This search runs through 12 crystals of space group R-3m to find a volume per atom of 19.241 Å³, allowing 0.600 Å³. Calculations with PET-OMAD-S in UPET are done for one crystal at a time.

The mean atomic mass of each candidate is already known and is listed below.

<table>
<tr><th>candidate</th><th>mean atomic mass (u)</th></tr>
<tr><td>Zr4WC5</td><td>61</td></tr>
<tr><td>InSbO2</td><td>67</td></tr>
<tr><td>TiAlC2</td><td>25</td></tr>
<tr><td>Ti3Ni</td><td>51</td></tr>
<tr><td>Mo4Te3</td><td>110</td></tr>
<tr><td>Ca2NCl</td><td>32</td></tr>
<tr><td>Li4AgCl5</td><td>31</td></tr>
<tr><td>TiRh</td><td>75</td></tr>
<tr><td>SnPb4Se5</td><td>134</td></tr>
<tr><td>ZnSnTe2</td><td>110</td></tr>
<tr><td>TlSbSe2</td><td>121</td></tr>
<tr><td>InCu</td><td>89</td></tr>
</table>

Previous results for crystals of space group R-3m relate the two properties. Those with a higher mean atomic mass mostly have a larger volume per atom, and this directs the choice.

For the first candidate, Li4AgCl5, the calculated volume per atom is 17.103 Å³. The result falls short of the target. The next candidate should have a higher mean atomic mass, and Ti3Ni, at 51 u, is chosen. It yields 14.808 Å³. The result for Ti3Ni moved away from the target, against the rule of thumb. The mean atomic mass is evidently not all that counts. The search continues. Since the value is too low, the search moves to a higher mean atomic mass. TiRh, with 75 u, gives 14.659 Å³. The value for TiRh went against the rule of thumb, away from the target. This shows that the mean atomic mass does not account for everything. The search carries on. Since the value is too low, the search moves to a higher mean atomic mass. Mo4Te3, with 110 u, gives 18.955 Å³. The target was 19.241 Å³. This crystal meets it within the tolerance, so the search stops here.